Which of 13 crystals of two elements reaches an effective hole mass of 0.507 mₑ, within 0.050 mₑ? PBEsol calculations in Quantum ESPRESSO test one candidate at a time. The band gap of every candidate is known from earlier calculations and listed below.

```json
[
  {"candidate": "BAs (wurtzite)", "band gap (eV)": 1.012},
  {"candidate": "Si3N4 (P31c)", "band gap (eV)": 4.539},
  {"candidate": "MgCl2 (rutile)", "band gap (eV)": 4.559},
  {"candidate": "ZnTe (P6_422)", "band gap (eV)": 0.471},
  {"candidate": "RbCl (CsCl type)", "band gap (eV)": 4.955},
  {"candidate": "BeS (P4_2/mnm)", "band gap (eV)": 3.104},
  {"candidate": "Ga2Te5 (I4/m)", "band gap (eV)": 0.709},
  {"candidate": "Ta3N5 (Cmcm)", "band gap (eV)": 1.140},
  {"candidate": "Si13Ge (R3m)", "band gap (eV)": 0.425},
  {"candidate": "Si2C3 (I-4m2)", "band gap (eV)": 1.004},
  {"candidate": "PbBr2 (rutile)", "band gap (eV)": 2.391},
  {"candidate": "B6Bi (R-3m)", "band gap (eV)": 0.756},
  {"candidate": "Mg2C (antifluorite)", "band gap (eV)": 0.691}
]
```

For crystals of two elements, earlier results suggest that the effective hole mass is mostly larger where the band gap is larger, so the choice follows the band gap.

First up is Ga2Te5, at 0.280 mₑ. The result is too low. Next comes BAs, whose band gap is larger (1.012 eV). It gives 0.296 mₑ. To go up, the next choice is Ta3N5, whose band gap of 1.140 eV is larger. It gives 0.534 mₑ. The result meets the target of 0.507 mₑ, which ends the search with this crystal.